This search looked for a crystal among 11 crystals that contain oxygen whose bulk modulus was 56 GPa to within 8 GPa. Each candidate was calculated separately with TPSS in VASP 6.6.1. Earlier calculations had already given mean nearest-neighbour distance for every candidate. These values are listed below.

```
candidate                  mean nearest-neighbour distance (Å)
Ca6GeSnO2 (Fm-3m)                                         2.59
MgO (rock salt)                                           2.11
MgO (P6_3/mmc)                                            2.02
PbZrO3 (cubic perovskite)                                 2.25
HfPbO3 (cubic perovskite)                                 2.23
WO3 (ReO3 type)                                           1.92
SnPbO3 (cubic perovskite)                                 2.21
Ca3SnO (Pm-3m)                                            2.62
TiSiO4 (Cmmm)                                             1.83
SiGeO4 (Cmmm)                                             1.82
PbTiO3 (cubic perovskite)                                 2.13
```

Earlier results for crystals that contain oxygen showed that those with a larger mean nearest-neighbour distance mostly had a lower bulk modulus. This guided the choice of candidates. The search began with PbZrO3, whose bulk modulus came out as 165 GPa. Since the last result exceeded the target, Ca3SnO was tried next, as its mean nearest-neighbour distance of 2.62 Å was larger. It gave 56 GPa. The candidate Ca3SnO gave 56 GPa, which met the target, and the search stopped after two runs.